We have 11 crystals of three elements and want one with a formation energy of -1.662 eV/atom, give or take 0.060 eV/atom. Each candidate gets its own PBEsol calculation in VASP.

Below, each candidate appears with its known mean atomic mass.

```
candidate         mean atomic mass (u)
Ga2In3N5 (Cm)                     55.4
TaV4N5 (P-6m2)                    45.5
NbAsO4 (P-1)                      38.6
Nb2CN (Pmmn)                      53.0
Ge4Te3Se (R3m)                    94.0
Na6CdCl8 (Fm-3m)                  35.6
MgCu4O5 (I-4m2)                   35.8
FePd3B4 (Pm)                      52.3
MnNiP (P-62m)                     48.2
MgRh6P4 (P-6m2)                   69.6
Cs2ReCl6 (Fm-3m)                  73.9
```

Earlier data on crystals of three elements suggest that the mean atomic mass and the formation energy rise together: a higher mean atomic mass mostly comes with a higher formation energy. The choice of candidates follows this.

The first candidate is Ga2In3N5, and its formation energy comes out at -0.224 eV/atom. Too high. We turn to Na6CdCl8, whose mean atomic mass is lower at 35.6 u, and obtain -1.702 eV/atom. That matches the target of -1.662 eV/atom, and the search ends after two runs.